For CaC2 (I4/mmm), I need the pressure that brings the mean nearest-neighbour distance to 1.672 Å, within 0.002 Å. The runs use PBEsol in Quantum ESPRESSO. Runs are possible at 0, 5, 10 and 15 GPa only.

Starting point 10 GPa. Result: 1.657 Å. Current result: too low. Because pressure usually brings the atoms closer together, the next setting is 5 GPa. It gives 1.671 Å. This is close enough to 1.672 Å. The search ends after two runs.